We want to find the biaxial strain in the (0001) plane at which TiNbW2S8 (P3m1) has a strain normal to the plane of 0.36 %, give or take 0.07 %. To find it, we run PBE+D3(BJ) calculations in VASP. The available settings are limited to -2, -1, +1 and +2 %.

The first calculation is done at −2 %. It comes out at 0.68 %. Our current value is too high, and a crystal that is stretched in a plane usually gets thinner across it. The search therefore moves to −1 %, which gives 0.33 %. The result is close enough to the target, so we are done after two runs.